The aim is to determine at which biaxial strain in the (0001) plane the mean nearest-neighbour distance of GaAlP2 (P3m1) reaches 2.32 Å, within 0.01 Å. This is addressed with calculations at the LDA level in GPAW. Calculations are available only at -2, -1, 0, +1 and +2 %.

At +2 %, the starting point, the calculation gives 2.37 Å.

Because stretching a crystal usually moves its atoms apart, a value that is too high points to 0 % as the next setting. This run gives 2.35 Å.

A straight line through the two most recent results suggests the target near −3.0 %. The closest available setting is at −2 %, and there the value is 2.32 Å.

The result meets the target of 2.32 Å within the tolerance, so the search stops after three runs.